Using MACE-MPA-0 in MACE 0.3.16, the longitudinal speed of sound of 13 crystals of space group C2/m is calculated one at a time until one comes to 4.977 km/s, within 0.200 km/s.

For every candidate the mean atomic mass is already available, as shown in the following table.

| candidate | mean atomic mass (u) |
|---|---|
| Y2InCu3O6 | 48.27 |
| MnNi2Pt | 91.85 |
| NaSn2BiO6 | 56.54 |
| Ta4Co7Cu | 99.99 |
| Mg4ZrSiO8 | 24.61 |
| ScIn3Cu4O8 | 48.22 |
| Ti3VO8 | 26.88 |
| Sc2C3N6 | 19.09 |
| Sc3Al2InN6 | 32.31 |
| Sc4GeO8 | 29.27 |
| MgHf4Al6Au | 91.43 |
| Mg2ZnHg3O6 | 67.65 |
| In4PIO4 | 68.11 |

Among crystals of space group C2/m, a higher mean atomic mass has mostly gone with a lower longitudinal speed of sound in earlier results. That helped decide which candidate to try.

I started with Ti3VO8, which gave 8.828 km/s.

Since the result is above the target, I moved to a higher mean atomic mass and took MgHf4Al6Au (91.43 u), which gave 5.358 km/s.

A linear estimate from the last two results points to a mean atomic mass of about 98.52 u. I took Ta4Co7Cu, the nearest of those left with 99.99 u, and got 5.061 km/s.

That matches the target of 4.977 km/s within the tolerance, so this is the crystal I was looking for. It took three runs to find it.